The in-plane stress of Al2SbAs (R3m) depends on the biaxial strain in the (0001) plane. We seek the setting that gives −2.0 GPa, within 0.2 GPa, using calculations with LDA in VASP 6.6.1. The admissible settings for a run are -1.5, -0.75, +0.75 and +1.5 %. No other values can be treated.

The calculation at −0.75 %, our starting point, gives −1.0 GPa.

Because more stretching needs more tensile stress, a result that is too high tells us on which side of the current setting to look. The next run uses −1.5 % and yields −2.1 GPa. This lies within the tolerance of the target, and the search ends here after two runs.